Here we search for the biaxial strain in the (0001) plane that gives SiO2 (P3_121) a minimum optical phonon frequency of 105.9 cm⁻¹, within 1.0 cm⁻¹, using PBE in VASP 6.6.1. Keep in mind that runs can be done at -2, -1, 0, +1 and +2 % and nowhere in between.

At −2 %, the first result is 123.9 cm⁻¹. The first result, taken at an end of the range, was too high. That leaves settings on one side only, so we go on with 0 %, which yields 115.4 cm⁻¹. Draw a straight line through the last two results: it hits the target near +2.2 %. The nearest setting we can use is +2 %, and it gives 95.8 cm⁻¹. From the last two runs, a linear estimate puts the target at about +1.0 %. At +1 %, the nearest available setting, the result is 105.3 cm⁻¹. The result is within the tolerance, so no more runs are needed. The search took four runs.